We look for the biaxial strain in the (10-10) plane at which AlH3 (R-3c) has a minimum direct gap of 4.061 eV, within 0.020 eV, and run HSE06@PBE calculations in GPAW 26.7.0 to find it. We relax the crystal structures with PBEsol before these calculations. We pick the answer from -2.25, -1.5, -0.75 and 0 %, because those are the only settings we can run.

Starting at 0 %, we obtain 3.809 eV.

Our first run sits at an extreme setting, and its value comes out too low. Only settings on one side remain, so we try -0.75 % next, which gives 3.930 eV.

From the last two runs, a linear estimate gives about -1.56 %. The nearest setting we can use is -1.5 %, and it gives 4.048 eV.

With this result inside the tolerance, the search is complete.